We look for the biaxial strain in the (0001) plane at which the band gap of TiSiC2 (P3m1) equals 1.11 eV, allowing a tolerance of 0.01 eV. The answer comes from calculations with PBE in GPAW. Keep in mind that runs exist only for -2.4, -1.2, 0, +1.2 and +2.4 %, so the answer must be one of these settings.

A first calculation at +2.4 % yields 1.16 eV.

The search began at one boundary of the settings, where the value proved too high. Moving to the only side left, it tries +1.2 % and finds 1.11 eV.

This is close enough to 1.11 eV to stop, after two runs in total.